## Search among crystals that contain copper for a target formation energy

The aim of this search is a formation energy of -2.36 eV/atom within 0.06 eV/atom among 12 crystals that contain copper. The formation energy of each candidate was calculated individually with SevenNet-l3i5 in SevenNet 0.13.0. From earlier calculations, I have the following values of mean nearest-neighbour distance for the candidates.

\begin{tabular}{lrr}
\hline
candidate & structure & mean nearest-neighbour distance (Å) \\
\hline
ZnCdCu2O4 & P4/mmm & 2.194 \\
Ga5CuSe8 & F-43m & 2.496 \\
AlCu2IN2 & I-4m2 & 2.151 \\
Ti2AlCu & Pmmm & 2.705 \\
GaCu6Sn & Pmm2 & 2.601 \\
Li2Al3CuO6 & C2/m & 1.915 \\
AlIn3Cu4O8 & C2/m & 1.920 \\
Cu3Rh3Sn2 & R-3m & 2.665 \\
LiCu2P2 & I4/mmm & 2.381 \\
CuW & Cmme & 2.551 \\
In3Cu5O4 & C2 & 1.965 \\
InCu6Sn & P4/mmm & 2.726 \\
\hline
\end{tabular}

In earlier results for crystals that contain copper, the ones whose mean nearest-neighbour distance is larger mostly have a formation energy that is higher. This trend, which I apply only within crystals that contain copper, guided the choice.

Starting with LiCu2P2, I obtain -0.32 eV/atom.

To bring the result down, I turned to AlIn3Cu4O8, which has a smaller mean nearest-neighbour distance of 1.920 Å. Its result is -1.34 eV/atom.

Since the result exceeds the target, the next candidate has a smaller mean nearest-neighbour distance. I took Li2Al3CuO6 (1.915 Å) and obtained -2.39 eV/atom.

The search therefore ends here, with this crystal as the one sought.